**Searching crystals that contain zirconium for a given band gap**

Which of 9 crystals that contain zirconium has a band gap of 3.1 eV, within 0.1 eV? To answer this, the candidates are calculated one at a time with r2SCAN+D3(BJ) in the unnamed plane-wave code. The following table collects known values. It lists the formation energy of each candidate, as found in earlier calculations.

| candidate | formation energy (eV/atom) |
|---|---|
| Zr2TiSnN4Cl4 (Fmm2) | −1.5662 |
| ZrHf2Te2Se2S2 (C2) | −1.4713 |
| Zr2SiGe (Pmn2_1) | −0.9687 |
| ZrTiSi2 (Pmn2_1) | −0.9217 |
| ZrGeO4 (Cmmm) | −2.6954 |
| Sr2ZrTiO6 (I4/m) | −3.5631 |
| ZrHf3TeSe3S4 (Cm) | −1.6455 |
| ZrGeO4 (I4_1/amd) | −2.8153 |
| ZrWS4 (P-3m1) | −1.2272 |

Earlier results for crystals that contain zirconium show that those with a higher formation energy mostly have a smaller band gap. This guides the choice. ZrGeO4 (Cmmm) is the first candidate. Its band gap is 2.0 eV. This is too low. So the next candidate should have a lower formation energy. It is Sr2ZrTiO6, with a formation energy of −3.5631 eV/atom. It gives 3.1 eV. The value is close enough to 3.1 eV. This crystal is therefore the answer.